Which of the crystals of three elements has the wanted effective hole mass?

Using GPAW with PBEsol+SOC, candidates from 13 crystals of three elements are calculated one by one until the effective hole mass matches 0.28 mₑ within 0.02 mₑ. Structures were not relaxed with the method used here but earlier, with PBEsol.

For each candidate, the band gap was obtained in earlier calculations. The values are collected here.

| candidate | structure | band gap (eV) |
|---|---|---|
| AlBAs2 | P-4m2 | 0.5 |
| TiSi2C3 | P6_3mc | 1.1 |
| Si3SnC4 | P-43m | 1.7 |
| ZrSi2C3 | P6_3mc | 0.6 |
| Mg2SeS | P3m1 | 2.6 |
| InBN2 | P3m1 | 0.8 |
| ZrSiC2 | R3m | 0.9 |
| GaAlP2 | R3m | 1.4 |
| ScBN2 | P3m1 | 1.9 |
| GaBN2 | P3m1 | 3.4 |
| KSnP | P6_3mc | 0.9 |
| Na2PdC2 | P-3m1 | 0.7 |
| Cd2SeS | P3m1 | 0.5 |

Among crystals of three elements, earlier results show that a larger band gap mostly goes with a larger effective hole mass. We use this to choose the next candidate. The first candidate is Na2PdC2, with an effective hole mass of 0.75 mₑ. That is too high, so the next candidate should have a smaller band gap: AlBAs2, with 0.5 eV. It gives 0.21 mₑ. Since the result is too low, we pick a crystal with a larger band gap, namely ZrSi2C3 (0.6 eV), and get 0.29 mₑ. Since the result lies within the tolerance, the search is over and this crystal is the one sought.